Calculations with PET-OMat-S in UPET are used to identify which of 11 crystals of space group Cm has a minimum optical phonon frequency of 49.4 cm⁻¹, within 3.0 cm⁻¹. The candidates are treated one at a time. The bulk modulus of each candidate is known from earlier calculations and is listed below.

```
candidate    bulk modulus (GPa)
YScGaN3                     135
Zn2Pb3Se2S3                  31
Si4Ge3SnC2                   95
Cd5PbS6                      48
ScInC3N6                     58
TaAl2SbO8                   173
Ta3Si3C5                    220
Nb4VC2N3                    265
Al5AsP3N                     86
CoNi2RuSi8                  157
Sc3GaInN5                   183
```

For crystals of space group Cm, earlier results indicate that the minimum optical phonon frequency is mostly higher where the bulk modulus is higher. The choice of the next candidate follows this. The first candidate is TaAl2SbO8, whose minimum optical phonon frequency comes out as 100.6 cm⁻¹. As the value exceeds the target, the next candidate is chosen with a lower bulk modulus. This is Zn2Pb3Se2S3 (31 GPa), which yields 32.6 cm⁻¹. A straight line through the last two results puts the target at a bulk modulus of about 66 GPa. ScInC3N6 comes nearest among those left, at 58 GPa. It gives 66.6 cm⁻¹. A straight line through the last two results puts the target at a bulk modulus of about 44 GPa. Of those left, Cd5PbS6 comes nearest (48 GPa), and it gives 36.7 cm⁻¹. After four runs, no crystal satisfying the criterion has been found. The results obtained and the rule that directed the search indicate a bulk modulus in the range from 48 GPa to 58 GPa for the wanted crystal. No candidate that has not yet been tried lies in this range. The nearest value recorded is 36.7 cm⁻¹, for Cd5PbS6.